The aim is to identify, among 12 crystals of four elements, one with a minimum direct gap of 2.4 eV (within 0.2 eV), calculating candidates one after another with HSE06 in VASP. Prior to computing the properties, each structure was relaxed with PBEsol. Below, the candidates are listed together with their mean atomic mass, which is known beforehand.

\begin{tabular}{lr}
\hline
candidate & mean atomic mass (u) \\
\hline
Y3Sc2InN6 (P3m1) & 46.3 \\
YScAl2O6 (Imm2) & 28.4 \\
Ba2CdWO6 (Fm-3m) & 66.7 \\
YSc2Ga3N6 (P3m1) & 39.3 \\
Ag2SnBr4Cl2 (I4/mmm) & 80.6 \\
AlB4As4N (R3m) & 38.4 \\
Ca3BPO3 (P6\_3/mmc) & 26.3 \\
RbYTeO (Pmm2) & 79.5 \\
ZnCdHgTe3 (Imm2) & 126.9 \\
Sc2TaNbO8 (P2) & 41.0 \\
ScAlIn2O6 (P-6m2) & 39.8 \\
Mg4TiSiO8 (P3m1) & 21.5 \\
\hline
\end{tabular}

The choice of candidates was guided by earlier results for crystals of four elements, in which those with a higher mean atomic mass mostly show a smaller minimum direct gap. First in line is ScAlIn2O6, yielding 4.1 eV. The value lies above the target. The search therefore moves to Ba2CdWO6, whose mean atomic mass of 66.7 u is higher, and obtains 4.7 eV. Contrary to the rule of thumb, the value for Ba2CdWO6 lies further from the target, which indicates that the mean atomic mass alone does not decide the outcome. As the value is above the target, Ag2SnBr4Cl2 is chosen next for its higher mean atomic mass of 80.6 u, and it gives 2.4 eV. This matches 2.4 eV within the tolerance, and the search ends with this crystal.